## The biaxial strain in the (10-10) plane at which Zr3N2 (R-3c) reaches a given volume per atom

For Zr3N2 (R-3c), the question is which biaxial strain in the (10-10) plane brings the volume per atom to 14.034 Å³, within 0.010 Å³. Runs with PBEsol in VASP settle it. We are restricted to the settings -1.5, -1, -0.5 and 0 %, since these are the only ones for which calculations can be run.

The first run, at -1.5 %, gives 13.845 Å³.

The value so far is too low. Since stretching a crystal usually gives it more volume, the next setting lies on the side that corrects this, and it is -0.5 %. It gives 14.029 Å³. With this result inside the tolerance, the search is complete. It took two runs.